### Finding the pressure that gives WMoTe3Se (P3m1) a chosen band gap

At which pressure does the band gap of WMoTe3Se (P3m1) reach 0.976 eV, within 0.010 eV? Calculations with HSE06@PBE in GPAW answer this. These calculations start from structures that had been relaxed with rev-vdW-DF2, not with the method used for the values themselves. Calculations are available only at the following settings: 0, 1, 2 and 3 GPa.

The search begins at 0 GPa, where the result is 1.048 eV. Since the first run already sat at one end of the range of settings and its value was too high, the remaining candidates all lie on one side of it. Of these, 1 GPa comes next, and it gives 0.969 eV.

The search therefore ends after two runs, since the result is within the tolerance. An interpolation between the runs places a value of exactly 0.976 eV at roughly 0.91 GPa.